Finding the biaxial strain in the (0001) plane at which HfTaSe4 (P-3m1) reaches a target volume per atom

Target: a volume per atom of 23.389 Å³ for HfTaSe4 (P-3m1), within 0.030 Å³. Setting to vary: biaxial strain in the (0001) plane. Each value is calculated with rev-vdW-DF2 in VASP. Only 0, +0.5, +1 and +1.5 % can be used as settings.

The search begins at 0 %, where the value is 23.220 Å³. We try +0.5 % next, because the value is too low and stretching a crystal usually gives it more volume. The run gives 23.403 Å³. This meets the target of 23.389 Å³. The search took two runs. An exact value of 23.389 Å³ would need about +0.462 %, by interpolation between the runs.